Determining the biaxial strain in the (0001) plane needed for a given volume per atom of CuSn (NiAs type)

Here the aim is to adjust the biaxial strain in the (0001) plane until the volume per atom of CuSn (NiAs type) comes within 0.04 Å³ of 19.07 Å³. Each run is a calculation with SevenNet-l3i5 in SevenNet. It should be kept in mind that runs are possible at -1.2, 0, +1.2 and +2.4 % and at no other settings.

At +1.2 %, the calculated value is 19.54 Å³. The current value is too high. From physics we expect the following: stretching a crystal usually gives it more volume. Following this, we continue with -1.2 % and obtain 19.08 Å³. The result meets the target of 19.07 Å³ within the tolerance, and no further runs are needed.